Tuning the minimum direct gap of CsPbBr3 (cubic perovskite) by strain along [111] under uniaxial stress

Using GPAW with PBEsol, we search for the strain along [111] under uniaxial stress giving CsPbBr3 (cubic perovskite) a minimum direct gap of 1.350 eV, within 0.004 eV. We can run at -2.4, -1.6, -0.8 and 0 % only.

First, at 0 %: 1.380 eV. Starting from an extreme setting left just one direction open once the first value proved too high. Next in line is -1.6 %, which yields 1.321 eV. A straight line through the last two runs reaches the target at about -0.81 %. The nearest available setting is -0.8 %, which gives 1.351 eV. Since this falls within the tolerance, no further run is needed.